Calculations with PET-OMAD-S in UPET determine the strain along [010] under uniaxial stress at which AlIn4As5 (Cm) has a density of 5.22 g/cm³, to within 0.01 g/cm³. Runs are available only at -3, -1.5, 0, +1.5 and +3 %.

The first run, at 0 %, gives 5.28 g/cm³. The last result was too high. Given that stretching a crystal usually lowers its density, +1.5 % is chosen next. It yields 5.25 g/cm³.

By a linear estimate the target lies at about +3.0 %. The next run is at the nearest available setting, +3 %: 5.22 g/cm³. The target was 5.22 g/cm³. This result is within tolerance, and the search stops here.